### Among crystals that contain oxygen, one with the right density

The search covers 16 crystals that contain oxygen, looking for one with a density of 6.95 g/cm³, within 0.20 g/cm³. Each candidate is calculated separately with MACE-MPA-0+D3(BJ) in MACE. The mean atomic mass of every candidate is already known and listed below.

```
candidate	structure	mean atomic mass (u)
Cs3AgO	P6_3/mmc	104.52
LaScIn2O6	P-3m1	50.95
BaTi2SnO6	P4/mmm	44.78
Hf3TiO8	C222	59.28
Sr2HfTiO6	Fm-3m	49.76
Zn2CdO3	P3m1	48.53
HfTi2O6	I4/mmm	41.14
Sb2O3	Pccn	58.30
HfGeSn2O8	I-4m2	51.38
H5SeC9ClO	P-1	14.33
BaSrBi4O12	P2/m	69.60
Rb2CdSeSO6	R-3m	44.58
SiO2	P4_2/mnm	20.03
Cu2Bi2SeSO2	P4mm	86.01
Al2O3	R-3c	20.39
LuNbO4	P2/c	55.31
```

Among crystals that contain oxygen, a higher mean atomic mass has mostly gone with a higher density in earlier results, and the search uses this to pick candidates. For Hf3TiO8, the first candidate, the result is 7.33 g/cm³. Since the result is too high, the search turns to LuNbO4, whose mean atomic mass is lower at 55.31 u. Its result is 7.78 g/cm³. The result for LuNbO4 moved away from the target, against the rule of thumb, so mean atomic mass is not all that counts. The search continues. Since the result is too high, the search turns to Rb2CdSeSO6, whose mean atomic mass is lower at 44.58 u. Its result is 4.35 g/cm³. The last two results, taken along a straight line, suggest a mean atomic mass of about 52.71 u. Among the remaining candidates, HfGeSn2O8 with 51.38 u lies closest. Its result is 6.79 g/cm³. The value lies within the tolerance, which makes this crystal the answer to the search.